The task is to find, among 13 crystals of three elements, a crystal whose maximum zone-centre phonon frequency without LO shift is 445.8 cm⁻¹, allowing a deviation of 10.0 cm⁻¹. We calculate the candidates one after another with MACE-MPA-0 in MACE 0.3.16. Earlier calculations have already given the mean nearest-neighbour distance of every candidate. These values are collected in the following table.

| candidate | mean nearest-neighbour distance (Å) |
|---|---|
| Au2SeO2 (I4/mmm) | 2.3460 |
| TiCoCu2 (P4mm) | 2.4783 |
| TiVSi2 (Pmm2) | 2.5468 |
| GaInBi2 (P3m1) | 2.8193 |
| Zr3HfN4 (Pm-3m) | 2.2951 |
| Al3CoNi (Imm2) | 2.3968 |
| VAlC2 (P6_3mc) | 1.9140 |
| FeCo2Ni3 (P4mm) | 2.4808 |
| Co3MoGe4 (R3) | 2.3945 |
| YbZnS2 (R-3m) | 2.6486 |
| TiAlMo (half-Heusler) | 2.6334 |
| RbHgSe (Cmcm) | 3.1315 |
| Mn2AlCo (F-43m) | 2.4775 |

For crystals of three elements, earlier results suggest a simple rule: where the mean nearest-neighbour distance is larger, the maximum zone-centre phonon frequency without LO shift is mostly lower. We let this rule guide the search.

Our starting candidate is TiCoCu2, whose maximum zone-centre phonon frequency without LO shift is found to be 244.3 cm⁻¹. We are below the target, so we look for a smaller mean nearest-neighbour distance. The choice falls on VAlC2, with 1.9140 Å, which gives 654.0 cm⁻¹. From a straight line through the last two results we estimate a mean nearest-neighbour distance of about 2.2008 Å. The best match among the remaining crystals is Zr3HfN4 (2.2951 Å), for which we find 451.7 cm⁻¹. This crystal therefore meets the target of 445.8 cm⁻¹, and the search is complete. It took three runs.